**Search over share of Al replaced by In for a chosen lattice parameter c of AlBN2 (Cm)**

This search looks for the share of Al replaced by In at which the lattice parameter c of AlBN2 (Cm) equals 5.32 Å within 0.03 Å. Each run is a PBEsol calculation in VASP. The workflow only runs at a fixed set of settings, so I can choose among 0, 33.3, 66.7 and 100 % and no other values.

My first run is at 0 % and gives 4.83 Å.

Run one was made at the extreme setting and fell short of the target. With the remaining settings all on one side, 66.7 % came next. Its result was 5.12 Å.

Still short of the target, I go further in the same direction, to 100 %, which gives 5.33 Å.

The value is within the tolerance, which completes the search in three runs.

For reference, here are all the runs from this workflow in the order in which they were carried out.

```json
[
  {"share replaced (%)": 0, "c (Å)": 4.83},
  {"share replaced (%)": 66.7, "c (Å)": 5.12},
  {"share replaced (%)": 100, "c (Å)": 5.33}
]
```